For Li3PO4 (Pmn2_1), the biaxial strain in the (100) plane is sought at which its in-plane stress comes to -0.90 GPa, within 0.20 GPa, by means of PBE calculations performed with ABINIT. Calculations are available only at -1.5, -0.75, +0.75 and +1.5 %, so the answer can be given only in terms of these settings.

A first calculation at +0.75 % gives a value of 0.96 GPa. The value obtained so far is too high, and since more stretching needs more tensile stress, the next run was placed at -0.75 %, which gave -0.98 GPa. The search concludes at -0.75 % with a value of -0.98 GPa, meeting the target of -0.90 GPa after two runs.